The question for this entry: at which biaxial strain in the (001) plane does the band gap of LiBO2 (I-42d) reach 7.16 eV, within 0.01 eV? We answer it with PBEsol calculations in Quantum ESPRESSO 7.5. The setup allows runs at -0.75, 0, +0.75 and +1.5 % and at nothing in between.

The first run, at +1.5 %, gives 7.24 eV.

The first run sat at one end of the available range and came out too high, so only settings on one side remain. The next run uses 0 % and gives 7.16 eV.

That meets the target of 7.16 eV within the tolerance, so no further runs are needed.